### Finding the share of Si replaced by Sn that gives Si (diamond) its wanted lattice parameter a

For Si (diamond), we search for the share of Si replaced by Sn that brings the lattice parameter a to 5.52 Å, within 0.03 Å. Each run uses PBEsol in CP2K 2026.2. The available runs use 0, 12.5, 62.5, 75 and 100 %, and nothing lies in between.

Starting at 100 %, we find 6.66 Å. The search starts at the end of the available range, but the value there is too high. As a result, every remaining candidate lies on one side, and 75 % comes next. It yields 6.37 Å. From a straight line through the last two points, the target lies at about 2 %. The nearest setting, 0 %, gives 5.45 Å. The target lies between the results at 0 % and 75 %, so the next run is at 62.5 %, between them. It gives 6.22 Å. The target falls between the values at 0 % and 62.5 %. We therefore choose 12.5 %, between the two, and get 5.60 Å. Since 5.52 Å falls between the results of the adjacent settings 0 % and 12.5 %, and both lie outside the tolerance, no setting succeeds. The nearest is 0 % with 5.45 Å. A linear estimate puts the target at roughly 6 %.